The aim is to establish the thickness of a film with (100) faces for which the density of states near the Fermi level of CoNiSi2 (Pmn2_1) lies within 0.005 states/eV per atom of 0.480 states/eV per atom. To this end, runs at several settings were made with PBEsol in Quantum ESPRESSO. Only the settings 4.7, 6.3, 7.8 and 9.4 Å are accessible to calculation.

The initial run is made at 4.7 Å. It gives 0.553 states/eV per atom. The first run used a setting at one end of the available range, and its result was too high. Only settings on one side therefore remain, and the next run uses 7.8 Å, which gives 0.482 states/eV per atom. This result agrees with the target of 0.480 states/eV per atom within the tolerance, and the search ends after two runs.